Tuning the mean nearest-neighbour distance of Mn6GeSnC2 (P4/mmm) by varying the strain along [001] under uniaxial stress

Using SevenNet-0 in SevenNet, we searched for the strain along [001] under uniaxial stress at which the mean nearest-neighbour distance of Mn6GeSnC2 (P4/mmm) came to 2.0739 Å, within 0.0008 Å. For this question, the available settings were 0, +1, +2 and +3 %, and each run used one of these values.

The first setting tried was 0 %, and the result was 2.0635 Å. At this point the value was too low. From physics, stretching a crystal usually moves its atoms apart. Following this, +1 % was run next and gave 2.0689 Å. From a straight line through the two most recent runs, the target lay at about +1.9 %. The next run was made at +2 %, the nearest available setting, and gave 2.0744 Å. This was within the tolerance of the target, so the search ended.